**How I found the biaxial strain in the (001) plane for a chosen longitudinal speed of sound in Si3Sn (P-4m2)**

The question is at which biaxial strain in the (001) plane the longitudinal speed of sound of Si3Sn (P-4m2) reaches 6.092 km/s, within 0.010 km/s. I answered it with PBEsol calculations in Quantum ESPRESSO. The only settings I can do runs at are -0.75, 0, +0.75 and +1.5 %.

My first run was at 0 %, which gives 6.138 km/s. The value is above the target, and with a single point I can't tell the direction, so I tried -0.75 % next, which gives 6.171 km/s. A linear estimate from the last two runs gives roughly +1.05 %, so the next run was at +0.75 %, the closest I can do, with 6.125 km/s. The straight line through the last two results hits the target around +1.83 %. The closest setting is +1.5 %, and that gives 6.068 km/s. Neither +0.75 % nor +1.5 % is within the tolerance, although 6.092 km/s lies between their results and there is no setting in between. +1.5 % is the closest, giving 6.068 km/s. Linear interpolation gives about +1.18 % for the target.